The aim was to find the share of Nb replaced by Ta at which the lattice parameter c of Nb3WO8 (C2/m) reached 4.9594 Å, within 0.0004 Å. This was determined by calculations with PET-OMAD-S in UPET. Only the settings 0, 33.3, 66.7 and 100 % were open to calculation.

The run at 33.3 % came first and gave 4.9545 Å. Because the value was too low and the direction of change was not yet known, 100 % was tried next, with a result of 4.9624 Å. A linear estimate from the last two runs gave about 75 %, and the calculation was therefore made at 66.7 %, the nearest setting, yielding 4.9596 Å. This lay within the tolerance, and no further settings were tried.